Using the unnamed code at the r2SCAN+D3(BJ) level, I search 12 crystals that contain scandium for a mean nearest-neighbour distance of 1.910 Å, with a tolerance of 0.040 Å, calculating one candidate at a time.

Each candidate's mean atomic mass is known in advance, as listed in the following table.

| candidate | mean atomic mass (u) |
|---|---|
| Sc6In2O (Fm-3m) | 57.3 |
| ScGaCu2O4 (P-3m1) | 38.2 |
| Sc2GaN3 (Immm) | 33.6 |
| ScAuO2 (P4/mmm) | 68.5 |
| CuScO2 (R-3m) | 35.1 |
| LaScBr4Cl2 (Pm) | 71.8 |
| Y3Sc4N7 (C2/m) | 38.9 |
| Sc3AlN4 (Pm) | 27.2 |
| ScSbTe3 (P3m1) | 109.9 |
| ScInS3 (P3m1) | 51.2 |
| ScBr2Cl (Pm) | 60.1 |
| ScAlTe3 (P3m1) | 90.9 |

In earlier results for crystals that contain scandium, candidates with a higher mean atomic mass mostly showed a larger mean nearest-neighbour distance. I choose the next candidate accordingly.

1. A first calculation for ScSbTe3 yields 2.840 Å.
2. The result exceeds the target. I therefore choose ScGaCu2O4, whose mean atomic mass is lower at 38.2 u, and obtain 1.883 Å.

The value agrees with 1.910 Å within the tolerance, so this crystal is the answer to the search.